Finding the biaxial strain in the (001) plane that gives Si3GeO8 (Pmmm) its desired minimum direct gap

Calculations with PBEsol, performed in VASP, are used to locate the biaxial strain in the (001) plane at which Si3GeO8 (Pmmm) has a minimum direct gap of 3.505 eV, within 0.030 eV. Calculations are available only at the following settings: 0, +0.8, +1.6 and +2.4 %.

A first calculation at 0 % yields 3.892 eV. Since the first run already used an extreme setting and its result came out too high, there was no choice about the direction of the next step. That step was +0.8 %, with a result of 3.689 eV. The two latest results, joined by a straight line, suggest about +1.53 %. At +1.6 %, the closest available value, the calculation gives 3.486 eV. This meets the target within the tolerance, and three runs were needed in all.